### Data for films that contain tin: locating a given ionisation energy

Among 9 films that contain tin, one with an ionisation energy of 7.15 eV is wanted, to within 0.20 eV. The ionisation energy is obtained for each candidate in turn with HSE06@PBE, using GPAW 26.7.0. Each structure had first been relaxed with PBEsol.

Earlier calculations provide the band gap of every candidate, as listed in the following table.

| candidate | crystal structure | film | band gap (eV) |
|---|---|---|---|
| Sn3N4(0001) | P6_3/m | 5.2 Å | 1.0 |
| GeSnO4(001) | P2_1/c | 9.8 Å | 2.3 |
| SnPbSe2(110) | – | 9 Å, Sn at the surface | 1.3 |
| Hf3Sn2O10(100) | – | 9 Å, Sn at the surface | 1.9 |
| GeSnTe2(010) | Cm | 4.3 Å | 1.0 |
| SnC(110) | zinc blende | 8.9 Å, H-capped | 2.5 |
| SiGeSn2O8(010) | Cmm2 | 9.6 Å | 2.5 |
| Si5Sn(010) | Imm2 | 11.9 Å, H-capped | 1.2 |
| Zn2GeSn2O8(100) | C2/m | 5.2 Å | 3.9 |

Among films that contain tin, a larger band gap has mostly gone with a higher ionisation energy in earlier results, and the choice of candidates is guided by this.

1. The first candidate is GeSnTe2(010), with an ionisation energy of 4.64 eV.
2. The value is too low. A crystal with a larger band gap is taken next, GeSnO4(001) (2.3 eV), and gives 8.82 eV.
3. A linear estimate from the last two results places the target at a band gap of about 1.8 eV. The nearest remaining candidate is Hf3Sn2O10(100), at 1.9 eV, which yields 6.74 eV.

Summary of the unsuccessful search: according to the rule used and the results to date, the required band gap lies between 1.9 eV and 2.3 eV. No candidate left untried falls in that range. Closest value: 6.74 eV, obtained for Hf3Sn2O10(100).